# Finding a crystal with a chosen volume per atom among crystals of space group C2/m

In this example we had 9 crystals of space group C2/m and wanted to find one with a volume per atom of 21.1 Å³, within 0.4 Å³. We calculated the volume per atom with rVV10 in the unnamed plane-wave code, one candidate at a time. Before starting, we collected the known mean atomic mass of each candidate in a table.

| candidate | mean atomic mass (u) |
|---|---|
| SiTeBr2 | 78.9 |
| TiPtSe2S2 | 77.5 |
| PtSnS4 | 73.7 |
| VPt2S6 | 70.4 |
| VCl2 | 40.6 |
| B4PN3 | 14.5 |
| C11F7 | 14.7 |
| PdGeS3 | 55.0 |
| H4C9N2O | 9.8 |

Our choice was guided by earlier results for crystals of space group C2/m. In those, a higher mean atomic mass had mostly come with a larger volume per atom. Our first calculation was for C11F7, which gave 12.2 Å³. Since the value was too low, the next candidate needed a higher mean atomic mass. We took PdGeS3 (55.0 u), which gave 22.0 Å³. The result was above the target. We therefore picked VCl2, with a lower mean atomic mass of 40.6 u, and got 21.1 Å³. Its result fell within the tolerance of the target, and we ended the search after three runs.